This search seeks the pressure at which the mean nearest-neighbour distance of InSb (zinc blende) equals 2.7584 Å within 0.0070 Å, computed with PET-OMat-S+D3(BJ) in UPET 0.3.1. Calculations are available only at 0, 2, 4 and 8 GPa.

Starting at 0 GPa gives 2.8380 Å. The result so far is too high. Given that pressure usually brings the atoms closer together, 2 GPa is run next and yields 2.7927 Å. A straight line through the last two runs reaches the target at about 3.5 GPa. The nearest available setting, 4 GPa, gives 2.7605 Å. The target is reached at 4 GPa, with 2.7605 Å.